In3Ni2 (P-3m1): adjusting the strain along [11-20] under uniaxial stress to reach a set uniaxial stress

Problem: at which strain along [11-20] under uniaxial stress does the uniaxial stress of In3Ni2 (P-3m1) reach 0.9 GPa, within 0.2 GPa? We answer this with PBEsol calculations in the unnamed plane-wave code. Calculations are available only at the following settings: -1.6, -0.8, +0.8 and +1.6 %.

At -1.6 %, the first result is -2.0 GPa.

So far the result is too low. We know that more stretching needs more tensile stress. Following that, the next run uses -0.8 % and yields -1.0 GPa.

From a linear estimate based on the last two results, the target lies near +0.72 %. At +0.8 %, the closest setting, the result is 1.0 GPa.

With this result inside the tolerance, the search ends after three runs.